Here the candidates are 15 crystals that contain germanium, and the target is an effective hole mass of 0.521 mₑ within 0.070 mₑ. We compute it with TPSS in VASP for one crystal at a time.

The band gap of every candidate is already known from previous calculations. The values are collected here:

| candidate | band gap (eV) |
|---|---|
| ScTaGe2O6 (Amm2) | 3.021 |
| GeC (R3m) | 1.886 |
| ZnGeO3 (R3c) | 1.541 |
| HfSi4GeN8 (R3m) | 1.579 |
| Si2GeN4 (R3m) | 2.684 |
| GeC7 (Cm) | 1.336 |
| Si3GeO8 (Cmmm) | 3.780 |
| GeC (wurtzite) | 2.362 |
| KGeSb (P6_3mc) | 0.404 |
| ZrGeO4 (Cmmm) | 1.416 |
| Sr2HfGeO6 (Fm-3m) | 4.409 |
| RbGeI3 (cubic perovskite) | 0.612 |
| Si4GePbN8 (R3m) | 0.943 |
| TlGeI3 (cubic perovskite) | 0.457 |
| NaGeI3 (cubic perovskite) | 0.468 |

In earlier work on crystals that contain germanium, crystals with a larger band gap mostly had a larger effective hole mass. We rely on this trend, within crystals that contain germanium, to pick the next candidate.

1. The first calculation, for Sr2HfGeO6, gives 1.144 mₑ.
2. That is too high, so the next candidate has a smaller band gap: ScTaGe2O6, with 3.021 eV. It gives 0.812 mₑ.
3. A linear estimate from the last two points suggests a band gap near 1.804 eV. The closest remaining candidate is GeC (R3m), at 1.886 eV, which gives 0.364 mₑ.
4. A straight line through the last two results puts the target at a band gap of about 2.284 eV. Of the crystals left, GeC (wurtzite) comes nearest (2.362 eV), and it gives 0.454 mₑ.

This is the crystal that meets the target of 0.521 mₑ, so the search is complete.